Tuning the volume per atom of AlGaSe3 (C2/m) by biaxial strain in the (001) plane

At which biaxial strain in the (001) plane the volume per atom of AlGaSe3 (C2/m) reaches 23.4 Å³, within 0.1 Å³, is determined below by a series of PET-OMat-S calculations in UPET 0.3.1. The available runs are restricted to the settings -1, 0, +1 and +2 %.

The initial run is made at -1 % and gives 22.7 Å³.

As the current value is too low and stretching a crystal usually gives it more volume, the search moves to +1 %. The result there is 23.4 Å³.

The result agrees with the target of 23.4 Å³ within the tolerance, so no further run is needed.